Calculations with PBEsol in VASP were run for Ga5As3P2 (Cm) to find the strain along [100] under uniaxial stress giving a band gap of 0.521 eV, within 0.020 eV. Calculations were possible only at 0, +1.5, +3 and +4.5 %, so the search was restricted to these settings.

The search began with a run at 0 % and a result of 0.929 eV.

The opening run sat at one end of the range of settings, and its result was too high. That left settings on one side only, and the run at +1.5 % that followed gave 0.809 eV.

A linear estimate from the last two runs put the target at about +5.1 %, so we ran at +4.5 %, the closest setting available. It gave 0.531 eV.

This was within the tolerance, and the search ended there.